**La4ZnHgSe8 (I-4): setting the mean nearest-neighbour distance by biaxial strain in the (001) plane**

At which biaxial strain in the (001) plane does the mean nearest-neighbour distance of La4ZnHgSe8 (I-4) reach 2.742 Å, within 0.001 Å? Calculations with PET-OMat-S in UPET answer this. At settings other than -2, -1, 0, +1 and +2 %, no runs can be done.

At 0 %, the first run gives 2.734 Å. It is known that stretching a crystal usually moves its atoms apart. With the current value too low, that points to +2 %, and the run there gives 2.748 Å. By a linear estimate, the target lies at about +1.1 %. Running at the nearest setting, +1 %, yields 2.742 Å. This falls within the tolerance, so the search for 2.742 Å ends with three runs.

All runs described above are listed below in the order in which they were made.

```
strain (%)	mean nearest-neighbour distance (Å)
0	2.734
2	2.748
1	2.742
```